The task is to find, among 12 crystals with the half-Heusler structure, one whose Young's modulus is 245.5 GPa within 9.0 GPa. Candidates are calculated one by one with LDA, using VASP 6.6.1. Each candidate has a formation energy known from earlier calculations. These values appear in the following table.

| candidate | formation energy (eV/atom) |
|---|---|
| HfNF | -2.75 |
| HfRhBi | -0.67 |
| PtMoSi | 0.05 |
| CaLiBi | -0.77 |
| NaAlGe | -0.09 |
| HfPtGe | -1.01 |
| AlCuAu | -0.13 |
| LiAlGe | -0.34 |
| ZrPtGe | -1.05 |
| LiCdN | -0.17 |
| AlCuRh | -0.10 |
| TiPtGe | -0.91 |

Earlier results for crystals with the half-Heusler structure show that those with a higher formation energy mostly have a lower Young's modulus. This trend guides the choice of candidates. A first calculation, for CaLiBi, yields a Young's modulus of 37.4 GPa. This is too low, so a crystal with a lower formation energy comes next: HfNF, with -2.75 eV/atom. It gives 259.9 GPa. Being too high, the value points to a higher formation energy. Accordingly, ZrPtGe (-1.05 eV/atom) is calculated next, giving 175.1 GPa. No further candidate remains whose formation energy lies between -2.75 eV/atom and -1.05 eV/atom, the range in which the results so far and the rule of the search locate a crystal with 245.5 GPa. The best approach to it was made by HfNF, at 259.9 GPa, and the search is concluded.